For AuCl3 (P2_1/c), we want a band gap of 2.275 eV (within 0.006 eV) and ask which pressure gives it. Calculations with B1WC in VASP were used to find out. For the crystal structures we relied on a previous relaxation done with r2SCAN+D3(BJ). Our choice was restricted to the settings we could actually run, which were 0, 0.5, 1, 1.5 and 2 GPa.

We started at 0 GPa and got 2.336 eV. The value from the first run, at the extreme setting, was too high. With only one direction left to go, we moved on to 1 GPa. This run gave 2.264 eV. Since the results at 0 GPa and 1 GPa are on either side of the target, the next run is at 0.5 GPa, in between. It gives 2.295 eV. Neither 0.5 GPa nor 1 GPa gets within the tolerance of the target, even though 2.275 eV lies between their results and no setting lies between them. The best we have is 1 GPa at 2.264 eV. Interpolating linearly gives an estimate of about 0.82 GPa.

All of the runs described so far are summarised in the table below, in the order in which they were made.

```
pressure (GPa)  band gap (eV)
0                       2.336
1                       2.264
0.5                     2.295
```